This part of the data set looks for a crystal among 11 crystals of space group P3m1 whose maximum zone-centre phonon frequency without LO shift is 185 cm⁻¹, to within 10 cm⁻¹. Candidates are calculated one after the other with PBEsol in the unnamed plane-wave code. Earlier calculations supply the bulk modulus of the candidates, and the table below gathers these values.

| candidate | bulk modulus (GPa) |
|---|---|
| Zn2CdHgS4 | 66.77 |
| Al2CuAg | 107.92 |
| ZnCdHgTe3 | 43.59 |
| NbWC | 282.07 |
| HfTa2SiC4 | 192.63 |
| ZrHfRuN3 | 296.50 |
| TiWN | 273.49 |
| Ga6AsPN4 | 124.10 |
| HfAl2W3C2 | 202.50 |
| NbAlCO | 154.83 |
| AlIn2Sb2As | 48.77 |

For crystals of space group P3m1, earlier results show that the bulk modulus and the maximum zone-centre phonon frequency without LO shift mostly rise together, with a higher bulk modulus usually meaning a higher maximum zone-centre phonon frequency without LO shift. This pattern guided which candidates were tried. For ZrHfRuN3, the first crystal tried, the result is 588 cm⁻¹. To bring the value down, the search turns to Al2CuAg, which has a lower bulk modulus of 107.92 GPa. Its result is 335 cm⁻¹. Since the value lies above the target, the search moves to a lower bulk modulus and takes ZnCdHgTe3 (43.59 GPa), which yields 179 cm⁻¹. This crystal is the one that was looked for, and the search stopped here.